Determination of the biaxial strain in the (11-20) plane at which FeNiTe2 (P-3m1) attains a prescribed volume per atom

This problem asks for the biaxial strain in the (11-20) plane that brings the volume per atom of FeNiTe2 (P-3m1) to 16.903 Å³, within 0.030 Å³. Each run is a PBEsol calculation in VASP. Runs are possible at -3.6, -2.4, -1.2 and 0 %, and at no intermediate or other setting.

The search begins at 0 %, where the result is 17.134 Å³. With the value too high, the choice of the next setting follows from physics: stretching a crystal usually gives it more volume. The run at -2.4 % gives 16.677 Å³. Drawing a straight line through the last two points puts the target near -1.2 %. The next run is therefore made at -1.2 %, the nearest available setting, and gives 16.904 Å³. This lies within the tolerance of the target value, and no further runs are needed.